In this exercise, we search 15 crystals that contain caesium for one with an effective electron mass of 0.328 mₑ, to within 0.060 mₑ. Each candidate is calculated separately with r2SCAN in the unnamed code.

The table below lists the band gap for each candidate, taken from earlier calculations.

| candidate | band gap (eV) |
|---|---|
| CsLaHf2O6 (Amm2) | 3.9 |
| CsGeI3 (R3m) | 1.1 |
| Cs2PtClF5 (I4mm) | 2.9 |
| Cs2Pb2I3Br3 (Pmmm) | 1.6 |
| Cs4Ca4SbAs2P (I4mm) | 2.0 |
| Cs4GeSnICl11 (Cm) | 2.1 |
| Cs4Au6S5 (P31m) | 2.6 |
| CsKGe2I6 (R3m) | 1.2 |
| CsLiCrO4 (F-43m) | 3.2 |
| CsPbI2Br (P4/mmm) | 1.7 |
| CsRb3F4 (Pm-3m) | 5.9 |
| CsGeBr3 (cubic perovskite) | 0.7 |
| Cs2AgSbCl6 (Fm-3m) | 1.6 |
| Cs3KF4 (Pm-3m) | 5.9 |
| CsPbF3 (cubic perovskite) | 3.2 |

Earlier results tell us something useful here: among crystals that contain caesium, the effective electron mass is mostly larger when the band gap is larger. The choice of candidates follows this trend.

For CsGeBr3, our first candidate, the calculation gives 0.128 mₑ.

Since we are below the target, we move to a larger band gap and try CsGeI3, with a band gap of 1.1 eV. This gives 0.259 mₑ.

From a linear estimate based on the last two runs, the target should lie at a band gap near 1.3 eV. The closest candidate left is CsKGe2I6, with 1.2 eV. Its result is 0.315 mₑ.

That meets the target of 0.328 mₑ within the tolerance, so this is the crystal we wanted.